Using PBEsol in Quantum ESPRESSO, I search for the strain along [010] under uniaxial stress that gives ScAl5N6 (C2/m) a volume per atom of 8.732 Å³, with a tolerance of 0.010 Å³. Runs are possible at -2, -1, 0, +1 and +2 %, and at no settings outside this list.

The run at 0 % comes first and gives 8.795 Å³. The value so far is too high. Since stretching a crystal usually gives it more volume, I moved to −2 %, which gave 8.680 Å³. A straight line through the last two runs reaches the target at about −1.1 %. The nearest available setting is −1 %, which gives 8.738 Å³. The value is within the tolerance, which completes the search in three runs.